Selecting from films with (11-20) faces by electron affinity

With r2SCAN+rVV10 in VASP, the electron affinity of 13 films with (11-20) faces is calculated in turn to find one within 0.1 eV of 4.6 eV. These calculations use structures previously relaxed with PBEsol.

The table lists the band gap of each candidate from earlier calculations.

| candidate | crystal structure | film | band gap (eV) |
|---|---|---|---|
| KBiS2(11-20) | R-3m | 6.1 Å | 0.97 |
| AlBN2(11-20) | – | 9 Å, Al at the surface | 3.09 |
| MoSi3C4(11-20) | P3m1 | 6.2 Å | 0.18 |
| Si6SnC(11-20) | R3m | 3.7 Å | 0.21 |
| GaInN2(11-20) | P3m1 | 10.1 Å | 1.01 |
| Sc2CS(11-20) | P3m1 | 5.6 Å | 1.27 |
| ScAlN2(11-20) | P3m1 | 10.0 Å | 2.56 |
| Ca2SbCl(11-20) | P3m1 | 11.4 Å | 1.51 |
| In3As2P(11-20) | P3m1 | 8.5 Å | 1.32 |
| K3Ca3C3S2O7F3(11-20) | – | 8 Å, S at the surface | 3.91 |
| YCuO2(11-20) | R-3m | 7.0 Å | 2.40 |
| SrCaO2(11-20) | P-6m2 | 8.5 Å | 1.28 |
| GaInAsP(11-20) | – | 8 Å, As at the surface | 1.69 |

The choice is guided by earlier results for films with (11-20) faces: where the band gap is larger, values of electron affinity are mostly lower.

First comes GaInAsP(11-20), which gives 3.8 eV.

The value is too low, so GaInN2(11-20) is tried next for its smaller band gap of 1.01 eV. It gives 4.6 eV.

That meets the target of 4.6 eV, and the search stops after two runs.